**Finding the pressure at which La3Ti2N3O4 (I-4m2) reaches a target mean nearest-neighbour distance**

For La3Ti2N3O4 (I-4m2), where does the mean nearest-neighbour distance hit 2.122 Å, to within 0.002 Å, as we vary the pressure? We find out with LDA in CP2K 2026.2. Now, runs can be done at 0, 4, 8 and 12 GPa, but not at any other setting.

The first run is at 8 GPa, and it comes out at 2.096 Å. What we have so far is too low. Physics helps here: pressure usually brings the atoms closer together. Following that, the next setting is 4 GPa, and it gives 2.109 Å.

Drawing a straight line through the last two points puts the target near 0.0 GPa, so we go to 0 GPa, the closest available setting, and get 2.123 Å. This lands close enough to 2.122 Å, so we are done after three runs.